The aim is to find, among 9 films with (111) faces that contain silver, a crystal whose density of states near the Fermi level is 0.28 states/eV per atom to within 0.05 states/eV per atom. Candidates were calculated one after another using PBE in GPAW. The following table lists the mean nearest-neighbour distance of each candidate, taken from earlier calculations.

```
candidate     crystal structure                     film  mean nearest-neighbour distance (Å)
Ag(111)                     fcc                    9.6 Å                                 2.92
Mg2AgAu(111)                  –   7 Å, Mg at the surface                                 2.92
Cd2AgAu(111)                  –   7 Å, Cd at the surface                                 2.93
Ti3Ag(111)           Cu3Au type                    9.5 Å                                 2.83
AgAuBi(111)                   –   8 Å, Ag at the surface                                 2.92
Fe2Ag(111)                    –   7 Å, Fe at the surface                                 2.78
Ag3Au(111)                    –   7 Å, Ag at the surface                                 2.92
Ni3Ag2(111)                   –  10 Å, Ag at the surface                                 2.48
AgPt2(111)                    –   7 Å, Pt at the surface                                 2.86
```

Among films with (111) faces that contain silver, a larger mean nearest-neighbour distance has in earlier results mostly gone together with a lower density of states near the Fermi level, and the search makes use of this.

1. A first calculation on Mg2AgAu(111) yields 0.40 states/eV per atom.
2. As the result exceeds the target, the search moves to a larger mean nearest-neighbour distance. The next candidate, Cd2AgAu(111) (2.93 Å), yields 0.32 states/eV per atom.

This is the crystal that was looked for, and the search concludes after two runs.